## Adjustment of the change in volume per atom of GeSb2Se4 (I-4m2) by variation of the pressure

It is to be determined at which pressure a change in volume per atom of -2.92 % ± 0.40 % is obtained for GeSb2Se4 (I-4m2). PBEsol calculations are run in GPAW for this. No settings other than 2, 4, 6 and 8 GPa are accessible for the runs.

A first run at 8 GPa gives -10.36 %. Too low a value was returned by the first run, made at an extreme setting. This left settings on a single side, of which 6 GPa was taken next. It gave -8.26 %. A straight line through the last two runs reaches the target at about 0.9 GPa. The nearest available setting, 2 GPa, gives -3.19 %. Since the tolerance is satisfied, the search stops at this point, after three runs.

The runs are summarised below in the order in which they were made.

```
pressure (GPa)  change in volume (%)
8                             -10.36
6                              -8.26
2                              -3.19
```